# Finding a crystal with a given substitution energy among point defects in crystals that contain carbon

I search 16 point defects in crystals that contain carbon for a substitution energy of 9.0 eV, within 0.3 eV, calculating each candidate in turn with PBE in the unnamed code.

Earlier calculations provide the change in volume per atom for all candidates, as follows.

| candidate | crystal structure | defect | change in volume (%) |
|---|---|---|---|
| LuNi2B2C | I4/mmm | Ag-doped, cell of 30 atoms | 2.78 |
| Ti5C2N3 | C2/m | P-doped, cell of 30 atoms | 3.53 |
| ZrHfAl4C5 | R3m | Cl-doped, cell of 33 atoms | 3.04 |
| La6In2CO | P4/mmm | Cl-doped, cell of 40 atoms | 2.84 |
| Ge3C5 | P-43m | As-doped, cell of 64 atoms | 0.23 |
| Hf2W2C3 | R-3m | Cl-doped, cell of 28 atoms | 3.29 |
| TaNbC | P2/m | Hf-doped, cell of 24 atoms | 0.91 |
| Ta3CN2 | Amm2 | Bi-doped, cell of 36 atoms | 3.25 |
| ZrTi2C3 | P-3m1 | B-doped, cell of 24 atoms | 0.91 |
| Zr3CN | R3c | F-doped, cell of 30 atoms | 0.36 |
| Cd2AgCCl | P4mm | Ni-doped, cell of 30 atoms | -1.15 |
| Ti4Mo4C5 | Cm | Hf-doped, cell of 26 atoms | 1.16 |
| Ti6CN5 | Cmmm | Pb-doped, cell of 24 atoms | 6.67 |
| HfMoSi2C4 | P3m1 | W-doped, cell of 32 atoms | 0.07 |
| Hf5NbCN5 | P3m1 | V-doped, cell of 36 atoms | -1.06 |
| Cu3HgC | R-3m | In-doped, cell of 35 atoms | 0.39 |

Among point defects in crystals that contain carbon, a larger change in volume per atom has mostly gone with a higher substitution energy in earlier results, and this guides my choice. First I calculate B-doped ZrTi2C3 and get 1.1 eV. The result is below the target. Next is P-doped Ti5C2N3, with a larger change in volume per atom of 3.53 %, which gives 1.8 eV. Below the target. A crystal with a larger change in volume per atom comes next, Pb-doped Ti6CN5 with 6.67 %, giving 9.0 eV. That matches the target of 9.0 eV within the tolerance, and I stop after three runs.